**Adjusting the pressure to obtain a chosen Debye temperature for ZrC (rock salt)**

The aim is to find the pressure at which the Debye temperature of ZrC (rock salt) reaches 733 K, within 2 K. Calculations with PBEsol in VASP 6.6.1 are used to answer this. Runs can be performed at 0, 4, 8, 12 and 16 GPa, and at no settings in between.

The search begins at 0 GPa, with a result of 710 K. The opening run sat at one end of the available settings, and the value it produced was too low. The remaining candidates all lie on one side, so 4 GPa comes next. Its result is 722 K. A straight line through the last two runs reaches the target at about 7.7 GPa. The nearest available setting is 8 GPa, which gives 732 K. Since this falls within the tolerance, the search is finished.